## Searching among crystals that contain carbon for a chosen density of states near the Fermi level

Which of 9 crystals that contain carbon has a density of states near the Fermi level of 0.179 states/eV per atom, within 0.010 states/eV per atom? To answer this, the density of states near the Fermi level of one candidate after another is calculated with revPBE in ABINIT. Structural relaxation was carried out in advance with r2SCAN, and the values were calculated for those structures. The following table lists the candidates together with their known mean atomic mass.

\begin{tabular}{lrr}
\hline
candidate & structure & mean atomic mass (u) \\
\hline
Si2Ge2SnC & Cm & 55.36 \\
WSiC2 & P6\_3mc & 58.99 \\
GePb4C3 & P-4m2 & 117.18 \\
TiWCN & R3m & 64.43 \\
SiC & rock salt & 20.05 \\
Si4GeC3 & P-4m2 & 27.63 \\
SiC & NiAs type & 20.05 \\
TiMoCN & R3m & 42.46 \\
Hf3Ta3C4 & P3m1 & 112.64 \\
\hline
\end{tabular}

Earlier results for crystals that contain carbon show that those with a higher mean atomic mass mostly have a higher density of states near the Fermi level. This trend guides the choice of the next candidate.

The first calculation, for SiC (NiAs type), yields a density of states near the Fermi level of 0.102 states/eV per atom.

As the result falls short of the target, we turn to a crystal with a higher mean atomic mass, namely TiMoCN (42.46 u), which yields 0.394 states/eV per atom.

Joining the last two results with a straight line points to a mean atomic mass of about 25.96 u. Among those still untried, Si4GeC3 (27.63 u) is nearest, and its result is 0.177 states/eV per atom.

That value is close enough to the target of 0.179 states/eV per atom, so this crystal is the one sought.